At what shear strain between [11-20] and [0001] does the band gap of Si3Ge2 (R3m) come to 0.436 eV, within 0.010 eV? Calculations with WC in SIESTA 5.4.2 provide the answer. The geometry of each crystal comes from a prior relaxation with PBE. I could run the calculations only at the following settings: 0, +1.2, +2.4 and +3.6 %.

The starting point was 0 %, where the value came out as 0.516 eV. At the extreme setting used first, the result came out too high. This left settings on one side only, and the following run, at +1.2 %, gave 0.440 eV. This is within the tolerance, so the search ended there after two runs.